At what biaxial strain in the (0001) plane does the mean nearest-neighbour distance of HfTiC2 (R-3m) come to 2.213 Å, within a tolerance of 0.001 Å? This is settled by calculations at the r2SCAN level in VASP. Calculations are, however, available only at -2.25, -1.5, -0.75 and 0 %, so the answer must be drawn from these settings alone.

A first calculation at 0 % produces 2.230 Å. It is known that stretching a crystal usually moves its atoms apart. As the result obtained so far is too high, the search moves accordingly to -1.5 %, where the value is 2.212 Å. The result lies within the tolerance, so no further runs are needed.